### Matching a target formation energy within a set of crystals that contain titanium

We search 11 crystals that contain titanium for a crystal with a formation energy of -0.62 eV/atom, accepting deviations up to 0.10 eV/atom. Each candidate is calculated separately with PBEsol in VASP.

The table below gives, for each candidate, the volume per atom obtained in earlier calculations.

| candidate | structure | volume per atom (Å³) |
|---|---|---|
| HfTi4CN4 | Imm2 | 9.89 |
| YScTi2O6 | P2_1/c | 11.51 |
| Ti2NbAl5 | Pmm2 | 15.74 |
| HfTiIr2Si4 | Pm | 14.53 |
| KScTi2O6 | P4/mmm | 11.26 |
| TiNbAlC | R3m | 14.04 |
| Ti4CN3 | P4/mmm | 9.45 |
| Ti3GeO8 | Pmmm | 10.15 |
| Ti3NbC4 | Pm-3m | 10.21 |
| Ti4SiGe3 | Pmm2 | 17.14 |
| Ti2AlN | R-3m | 12.99 |

The choice of candidate follows a trend seen in earlier results for crystals that contain titanium: where the volume per atom is larger, the formation energy is mostly higher as well.

As the first candidate we take Ti4SiGe3. Its formation energy comes out at -0.45 eV/atom. This is too high, so the next candidate should have a smaller volume per atom. We choose Ti2NbAl5, whose volume per atom is 15.74 Å³, and obtain -0.39 eV/atom. Against the expectation, the value for Ti2NbAl5 lies further from the target, which shows that the volume per atom does not determine the outcome by itself. We proceed with the search. To bring the value down toward the target, a crystal with a smaller volume per atom is chosen next: HfTiIr2Si4, at 14.53 Å³, which gives -0.56 eV/atom. Since the value falls inside the tolerance, the search ends here with this crystal as the one sought.